At which biaxial strain in the (001) plane does the mean nearest-neighbour distance of CoNi3Si8 (P4/mmm) come to 2.3139 Å, within 0.0010 Å? Calculations with PET-OMAD-S in UPET give the answer. Calculations are available only at the following settings: -1, 0, +1 and +2 %.

The search begins with a run at 0 %. The result is 2.3066 Å. At this point the result is too low. It is known that stretching a crystal usually moves its atoms apart. The search therefore continues with +2 %, and the value becomes 2.3224 Å. From a linear estimate based on the last two runs, the target should lie at about +0.9 %. Running at +1 %, the closest available setting, gives 2.3141 Å. This is within the tolerance, so the search stops here.